For ScVAlC (P-6m2) we ask which strain along [11-20] under uniaxial stress gives a volume per atom of 13.659 Å³ within 0.010 Å³. The answer comes from a series of PBEsol calculations carried out in VASP 6.6.1. Our choice is restricted to -3, -2, -1 and 0 %, because these are the only settings at which a run can be done.

We start at 0 % and obtain 13.901 Å³. The current value is too high, and since stretching a crystal usually gives it more volume, we choose -2 % for the next run. It yields 13.743 Å³. Fitting a straight line through the last two results gives about -3.1 %. The next run is at -3 %, as close as we can get, and it gives 13.660 Å³. That is close enough. The setting we were looking for is -3 %, with 13.660 Å³, found in three runs.